# Finding a chosen minimum direct gap among crystals that contain tellurium

The aim is to find, among 9 crystals that contain tellurium, a crystal whose minimum direct gap is 1.53 eV, to within 0.04 eV. Candidates are calculated one after the other using HSE06 in VASP. The structures used here come from an earlier relaxation with r2SCAN+D3(BJ).

Below is the mean atomic mass of each candidate, known beforehand.

```
candidate         mean atomic mass (u)
InSbTe2Se (R3m)                    114
Ga4TeSeS2 (P3m1)                    69
W4Te3Se5 (P3m1)                    126
BiSbTe2Se (C2/m)                   133
MoTeS (P6_3mc)                      85
WMoTeSe3 (C2/m)                    107
Bi6Te7Se2 (C2/m)                   154
Bi4Te3O3 (R3m)                     127
InTe (P6_3/mmc)                    121
```

The choice here is guided by earlier results for crystals that contain tellurium, where a higher mean atomic mass has mostly come with a smaller minimum direct gap.

Starting with MoTeS, the calculation gives 1.89 eV. Too high. Moving to a higher mean atomic mass, the next choice is WMoTeSe3 (107 u), which yields 1.55 eV. This is the crystal that was being looked for, so the search ends here.